# Selecting from films that contain lithium by surface energy

One candidate at a time, calculations with PET-OMat-S+D3(BJ) in UPET determine the surface energy until one of 15 films that contain lithium gives 0.5 J/m² within 0.1 J/m². Earlier calculations provide the mean nearest-neighbour distance of every candidate. The table shows these values.

```
candidate        crystal structure    film  mean nearest-neighbour distance (Å)
LiSiNO(100)                 Pca2_1  10.4 Å                                1.695
LiAuTe4(010)                  P2/c   8.8 Å                                2.685
LiAg3Cl4(100)                 C2/m  19.1 Å                                2.595
Li2TiO3(010)                  C2/c   4.3 Å                                1.908
LiMgP(10-10)                 P-62m  22.7 Å                                2.501
LiMgN(101)                P4_2/mmc   8.6 Å                                2.074
BaLiBi(10-10)                P-62m   7.3 Å                                3.179
LiGdSe2(11-20)                R-3m   8.1 Å                                2.620
Li3Al2GaO6(010)               C2/m   4.3 Å                                1.864
LiPN2(110)                   I-42d   4.8 Å                                1.686
Li2ScBiS4(010)                C2/m   7.6 Å                                2.427
LiScS2(11-20)                 R-3m   5.5 Å                                2.454
LiTaO3(010)                   Cmcm   7.5 Å                                1.882
LiInTe2(11-20)                P3m1   4.6 Å                                2.711
LiNbO3(11-20)                  R3c   5.1 Å                                1.872
```

For films that contain lithium, earlier results link a larger mean nearest-neighbour distance to a lower surface energy in most cases. The choice of the next candidate follows this trend. Li3Al2GaO6(010) comes first and gives 2.5 J/m². The result exceeds the target. The search moves to a larger mean nearest-neighbour distance and takes LiInTe2(11-20) (2.711 Å), which gives 0.3 J/m². The last two results, joined by a straight line, point to a mean nearest-neighbour distance of about 2.634 Å. LiGdSe2(11-20) (2.620 Å) lies nearest and gives 1.0 J/m². A linear estimate from the last two results places the target near a mean nearest-neighbour distance of 2.685 Å. The closest candidate left is LiAuTe4(010), at 2.685 Å, which yields 0.5 J/m². The crystal therefore fits the target, which ends the search.